Which of 8 sheets that contain platinum has an ionisation energy of 5.686 eV, give or take 0.030 eV? To answer this, we calculate the ionisation energy of one candidate after another, using LDA in VASP. The structures entering these calculations come from an earlier relaxation with PBE+D3(BJ).

From earlier calculations we know the band gap of each candidate, and these values are collected in the table that follows.

```json
[
  {"candidate": "PtSnSe2S2", "form": "3 layers", "band gap (eV)": 0.31},
  {"candidate": "PtSe2", "form": "single layer", "band gap (eV)": 1.27},
  {"candidate": "PtS2", "form": "2 layers", "band gap (eV)": 0.69},
  {"candidate": "Zr2PtSnS8", "form": "single layer", "band gap (eV)": 0.82},
  {"candidate": "PtSnS4", "form": "3 layers", "band gap (eV)": 0.97},
  {"candidate": "PtSnSe4", "form": "single layer", "band gap (eV)": 0.71},
  {"candidate": "Pt2SnSe6", "form": "single layer", "band gap (eV)": 0.93},
  {"candidate": "PdPtS4", "form": "single layer", "band gap (eV)": 1.11}
]
```

For sheets that contain platinum, earlier results suggest that a larger band gap mostly goes with a higher ionisation energy. This trend helps us decide which candidate to try next.

We begin the search with PtSnSe2S2, obtaining an ionisation energy of 5.509 eV.

Too low. A crystal with a larger band gap should bring us closer, so we try PtS2 with 0.69 eV, which gives 5.699 eV.

The search among the crystals is complete, since this one meets the target of 5.686 eV.